There are 14 crystals of space group Pmm2 to choose from. We want a bulk modulus of 124.63 GPa, with a tolerance of 10.00 GPa. SevenNet computes one candidate at a time with SevenNet-0.

Each candidate's volume per atom was calculated before. The values are listed here.

```
candidate     volume per atom (Å³)
ZnHg2PbTe4                    37.3
Ca2TiNbO6                     12.8
Cu2AgAu                       15.3
PtIrWMo                       15.4
Al2In2SbAs2P                  27.1
BaSrTiPbO6                    14.8
CoCuAuPt                      14.4
TiMoN2                        10.0
Ni2PdPt                       13.2
Ta3Nb3As2P4                   16.7
Sc7GaN8                       14.3
Fe2CoPt3Rh2                   13.8
Ni3Ag3Sn2                     16.1
ErZrHf2                       24.3
```

Earlier results for crystals of space group Pmm2 show a pattern. Those with a larger volume per atom mostly have a lower bulk modulus. This guides the choice.

The search begins with Sc7GaN8. It gives 145.44 GPa.

Too high. The next candidate needs a larger volume per atom. We take Ni3Ag3Sn2, at 16.1 Å³. The result is 98.13 GPa.

A linear estimate asks for a volume per atom of about 15.1 Å³. Of the remaining crystals, Cu2AgAu is nearest, with 15.3 Å³. This gives 116.88 GPa.

That is the crystal we wanted. The search took three runs.